This entry documents a search among 8 crystals of space group P-3m1 for a volume per atom of 13.35 Å³ (tolerance 0.90 Å³), evaluating candidates individually with PBE in the unnamed plane-wave code.

For every candidate, the mean atomic mass is available in advance, as shown here.

```
candidate  mean atomic mass (u)
Cd2Te3                   121.52
GeSb4Te4                 118.90
NaAl5O2                   23.74
RbZrO2                    52.17
Ta2F                     126.97
Bi3Te2                   176.43
Sr2I                     100.71
Al5TeO4                   32.65
```

The choice of candidate is guided by earlier results for crystals of space group P-3m1: where the mean atomic mass is higher, the volume per atom is mostly larger as well.

For Ta2F, the first crystal calculated, the volume per atom is 17.06 Å³. The value is above the target. Next comes a crystal with a lower mean atomic mass: GeSb4Te4, at 118.90 u. Its result is 31.84 Å³. The result for GeSb4Te4 moved away from the target, contrary to the rule of thumb. The mean atomic mass therefore does not determine the outcome alone. To bring the result down, a crystal with a lower mean atomic mass is chosen, namely RbZrO2 at 52.17 u, and it yields 15.66 Å³. A linear estimate from the last two results places the target near a mean atomic mass of 42.64 u. The closest remaining candidate is Al5TeO4, at 32.65 u, which yields 13.87 Å³. This value lies within the tolerance, which identifies the crystal sought. The search stops after four runs.